**Picking from crystals of three elements a crystal with the right bulk modulus**

To find a crystal with a bulk modulus of 98.1 GPa (within 8.0 GPa) among 9 crystals of three elements, I ran MACE-MPA-0 calculations in MACE, one candidate after another.

Here are the volumes per atom of the candidates, as known from previous calculations:

| candidate | volume per atom (Å³) |
|---|---|
| NiHgF3 (cubic perovskite) | 13.5 |
| ZnCd2Te3 (P3m1) | 34.4 |
| Sc2GaN3 (P-3m1) | 10.9 |
| Ge2SnPb (P-4m2) | 30.3 |
| TaNb3O8 (Pmmm) | 12.2 |
| Al3P2N (P3m1) | 17.2 |
| NiRh2Te4 (Cm) | 22.1 |
| CoNi2Pd (Cmmm) | 12.2 |
| NbWC (P4/nmm) | 13.3 |

Among crystals of three elements, a larger volume per atom usually goes with a lower bulk modulus, at least in earlier results. That steered which candidates I picked.

I started with TaNb3O8, which came out at 228.5 GPa. Since the result is above the target, I picked Ge2SnPb, whose volume per atom is larger, at 30.3 Å³. It came out at 36.4 GPa. Drawing a straight line through the two latest results gives about 24.5 Å³ for the volume per atom. NiRh2Te4, at 22.1 Å³, is the nearest of the remaining crystals, and its result was 81.2 GPa. A linear estimate from the last two points suggests a volume per atom of roughly 19.0 Å³. The closest remaining candidate is Al3P2N at 17.2 Å³, which gave 100.0 GPa. With 100.0 GPa, Al3P2N is within range of 98.1 GPa, which ended the search after four runs.